This search targets a Young's modulus of 17.3 GPa, within 1.0 GPa, among 9 crystals that contain sodium. Each candidate is calculated separately with PET-MAD-S 1.6 in UPET 0.3.1. The candidates and their mean nearest-neighbour distance, as obtained in earlier calculations, are:

| candidate | structure | mean nearest-neighbour distance (Å) |
|---|---|---|
| Na8Li3InPb4 | P-6m2 | 3.1155 |
| KNaGeF6 | F-43m | 1.9702 |
| CsNaGeBr6 | F-43m | 2.6968 |
| Na3P | I4/mmm | 2.9869 |
| NaLiCo2O4 | R-3m | 1.9930 |
| NaAlGa3 | P6/mmm | 2.7817 |
| Na2Au3 | Immm | 2.8298 |
| NaLi5Br2Cl4 | C2/m | 2.5315 |
| Na3SI | Pm-3m | 2.8611 |

For crystals that contain sodium, a lower Young's modulus has mostly been found together with a larger mean nearest-neighbour distance, and the selection relies on this.

1. First, NaLi5Br2Cl4 is calculated, yielding 44.9 GPa.
2. To lower the result, the search moves to a larger mean nearest-neighbour distance with CsNaGeBr6 (2.6968 Å), which gives 16.7 GPa.

The search concludes with this crystal, which matches the target.